**Tuning the volume per atom of Ru2SiGe (P2_1) by strain along [010] under uniaxial stress**

Target: a volume per atom of 13.927 Å³ for Ru2SiGe (P2_1), within 0.006 Å³. Calculations with PBE in VASP 6.6.1 search over strain along [010] under uniaxial stress. Runs can be made at -2.25, -1.5, -0.75 and 0 % and at no other settings.

At 0 %, the result is 13.965 Å³.

The current value is too high. As stretching a crystal usually gives it more volume, the search steps to -1.5 % and obtains 13.909 Å³.

The last two runs, joined by a straight line, point to about -1.02 %. -0.75 % is the closest available and gives 13.938 Å³.

The target of 13.927 Å³ lies between the results for -1.5 % and -0.75 %, the two neighbouring settings, and is matched by neither within tolerance, so no setting is found. -0.75 % is closest, with 13.938 Å³. A linear estimate between them gives about -1.03 %.

Run log, in the order the calculations were made:

```
strain (%)  volume per atom (Å³)
0                         13.965
-1.5                      13.909
-0.75                     13.938
```